Which of 11 crystals of two elements has an effective electron mass of 0.42 mₑ, within 0.03 mₑ? We calculate the effective electron mass one candidate at a time with PBE in VASP. We start from the band gap of each candidate, which earlier calculations provide. These values appear in the table below.

| candidate | band gap (eV) |
|---|---|
| Cs2Se3 (Cmc2_1) | 0.8 |
| MgSe (P6_3mc) | 2.5 |
| MnF2 (P4_2/mnm) | 2.3 |
| Cs3Sb (Fm-3m) | 0.6 |
| SiO2 (P4_2/mnm) | 5.0 |
| CdP2 (P2_1/c) | 0.5 |
| ZrO2 (P4_2/nmc) | 4.0 |
| FeS2 (Pnnm) | 0.8 |
| Si5Sn3 (P-43m) | 0.4 |
| InF3 (ReO3 type) | 3.6 |
| LiF (rock salt) | 8.9 |

The choice of candidates follows earlier results for crystals of two elements, in which those with a larger band gap mostly show a larger effective electron mass.

We start with Si5Sn3, which gives 0.17 mₑ.

Since the value is too low, we try MgSe, which has a larger band gap (2.5 eV). It gives 0.19 mₑ.

Too low, so we pick ZrO2, with a larger band gap of 4.0 eV, and get 0.81 mₑ.

From the last two points, a straight line gave about 3.1 eV for the band gap at the target. InF3, with 3.6 eV, was nearest among those left and gave 0.40 mₑ.

This crystal matches the target of 0.42 mₑ, and the search ends.